For YSc5N6 (Pmmm), we look for the biaxial strain in the (001) plane that gives an in-plane stress of -5.575 GPa within 0.800 GPa. Each run is a calculation with r2SCAN in VASP. Each run must use one of the following settings: -1.6, -0.8, +0.8 and +1.6 %.

We begin at +1.6 % and obtain 7.014 GPa. The value obtained so far is too high. Since more stretching needs more tensile stress, the next run uses -0.8 %, which gives -3.894 GPa. The value moved toward the target without reaching it. Continuing in the same direction, -1.6 % gives -7.911 GPa. The settings -1.6 % and -0.8 % are neighbours, and the target of -5.575 GPa lies between their results, but neither result is within the tolerance. The closer of the two is -0.8 %, with -3.894 GPa. A straight line between the two results reaches the target at about -1.13 %.